I search for the biaxial strain in the (10-10) plane that gives Si3Ge3N8 (R3) a mean nearest-neighbour distance of 1.7892 Å (tolerance 0.0010 Å), calculating with PBE in VASP. The settings available to me are -1.2, 0, +1.2 and +2.4 %, and no others.

At -1.2 % the first run gives 1.7664 Å. Stretching a crystal usually moves its atoms apart. With the current value too low, that points me to +1.2 %, and the run there gives 1.7815 Å. From a straight line through the last two runs the target should lie at about +2.4 %. At +2.4 %, the closest I can use, I get 1.7888 Å. Close enough to 1.7892 Å. I stop the search after three runs.

Below is each run from the steps above, kept in the order I carried them out.

```
strain (%)  mean nearest-neighbour distance (Å)
-1.2                                     1.7664
1.2                                      1.7815
2.4                                      1.7888
```